# Searching crystals that contain caesium for a target minimum direct gap

This record follows a search through 15 crystals that contain caesium for a minimum direct gap of 2.3 eV, within 0.3 eV. Each candidate is calculated in turn with G0W0@PBE, using VASP. The structures used here are not relaxed with the same method. They were relaxed earlier with PBEsol. For all candidates the mean atomic mass is already known. It is listed here.

```
candidate           mean atomic mass (u)
CsAu (CsCl type)                  164.94
Cs2IBrO6 (Cm)                      56.86
CsBrF6 (R-3)                       40.85
Cs2GeCl6 (Fm-3m)                   61.24
CsRbPtCl6 (F-43m)                  69.57
Cs2BaSnI6 (P4/m)                  128.33
CsBr (CsCl type)                  106.41
CsHfTlF6 (P3m1)                    69.97
Cs2Pt3Se2S2 (Fmm2)                119.24
CsRbHfF6 (P3m1)                    56.76
CsCl (CsCl type)                   84.18
CsF (CsCl type)                    75.95
CsGeBr3 (R3m)                      89.05
Cs2NaSbCl6 (Fm-3m)                 62.33
CsRbBr2 (P-3m1)                    94.55
```

In earlier results for crystals that contain caesium, the minimum direct gap was mostly smaller when the mean atomic mass was higher. The next candidate is chosen with this in mind.

For the first candidate, CsCl, the minimum direct gap comes out as 7.8 eV. The result lies above the target, so the search moves to a higher mean atomic mass. CsAu, at 164.94 u, gives 2.4 eV. That matches the target of 2.3 eV, so this crystal is the one sought.